At which strain along [1-100] under uniaxial stress does the minimum optical phonon frequency of SiO2 (P3_221) reach 108.35 cm⁻¹, within 0.90 cm⁻¹? This is answered here by calculations with PBE in the unnamed plane-wave code. For reference, the available settings are 0, +1, +2 and +3 %, and no others.

We begin at 0 %, which gives 112.47 cm⁻¹.

A value above the target at the outermost setting leaves settings on one side only. The next, +2 %, yields 102.33 cm⁻¹.

The last two points define a straight line that meets the target at about +0.8 %. At +1 %, the closest available setting, the value is 108.64 cm⁻¹.

This falls within the tolerance, so the search is complete.